The elastic constant C12 is calculated with AM05 in VASP 6.6.1 for one candidate at a time, until one of 17 elemental crystals gives 195.26 GPa within 10.00 GPa. For each candidate, the mean nearest-neighbour distance from previous calculations is shown in the table below.

```
candidate  structure  mean nearest-neighbour distance (Å)
Sn               fcc                                 3.34
Fe               fcc                                 2.40
Pd               fcc                                 2.74
In               bcc                                 3.22
Ti            P6/mmm                                 2.67
K                fcc                                 4.72
Co               hcp                                 2.43
Sn             Pm-3m                                 3.03
Sn            I4/mmm                                 3.25
Pt               fcc                                 2.76
Rb               bcc                                 4.91
Ru               hcp                                 2.62
Sb             Pm-3m                                 3.06
Si           diamond                                 2.35
Li               bcc                                 2.98
Al               fcc                                 2.83
Hf            P6/mmm                                 2.91
```

For elemental crystals, earlier calculations indicate that the elastic constant C12 is mostly lower where the mean nearest-neighbour distance is larger. Candidates are selected with this in mind. An elastic constant C12 of 17.13 GPa is obtained for Sn (Pm-3m), the first candidate. Since the value is too low, Fe is calculated next for its smaller mean nearest-neighbour distance of 2.40 Å. The result is 241.27 GPa. The linear estimate based on the last two results is a mean nearest-neighbour distance of 2.53 Å. Ru, with 2.62 Å, is the closest candidate left, and 201.44 GPa is obtained. This crystal is therefore the one that was sought, and the search ends.